**Finding the biaxial strain in the plane normal to [111] that gives BeS (zinc blende) the wanted volume per atom**

Using PBE in the unnamed code, we look for the biaxial strain in the plane normal to [111] at which BeS (zinc blende) has a volume per atom of 14.87 Å³, give or take 0.04 Å³. The settings we can compute are limited to -2.08, 0, +1.25, +1.67, +2.08 and +2.5 %.

To begin with, we calculate at 0 % and get 14.49 Å³. The value so far is too low. Since stretching a crystal usually gives it more volume, the next setting to try is +2.08 %, which gave 14.99 Å³. Drawing a straight line through the last two results puts the target at about +1.58 %. We run at +1.67 %, the closest setting available, and get 14.89 Å³. This meets the target of 14.87 Å³ within the tolerance, so no further runs are needed.